## Locating a target value of band gap among crystals of space group Fm-3m that contain oxygen

The aim of this search is to identify, among 10 crystals of space group Fm-3m that contain oxygen, one whose band gap equals 3.471 eV to within 0.100 eV. Each candidate was calculated individually with VASP 6.6.1 at the RPBE level. For reference, the values of volume per atom obtained in earlier calculations are summarised below for all candidates.

```
candidate  volume per atom (Å³)
SrCaTi2O6                 12.33
SrTi2PbO6                 12.67
BaSrHf2O6                 14.82
SrMgTi2O6                 12.10
Sr2CuWO6                  13.25
Ba2TaAlO6                 13.39
LaYTi2O6                  12.39
Ba2YNbO6                  15.94
BaSrTi2O6                 13.00
BaSrZr2O6                 15.19
```

For crystals of space group Fm-3m that contain oxygen, earlier calculations indicate that the band gap is mostly larger where the volume per atom is larger. This relation informed the order in which candidates were examined. The calculation for SrTi2PbO6, the first candidate, gives 1.836 eV. The value lies below the target. The next candidate, BaSrHf2O6, has a larger volume per atom of 14.82 Å³ and yields 3.686 eV. As the result exceeds the target, we turned to Ba2TaAlO6, whose volume per atom is smaller (13.39 Å³). The calculated value is 3.530 eV. Its value matches the target of 3.471 eV within the tolerance, so this is the crystal being looked for.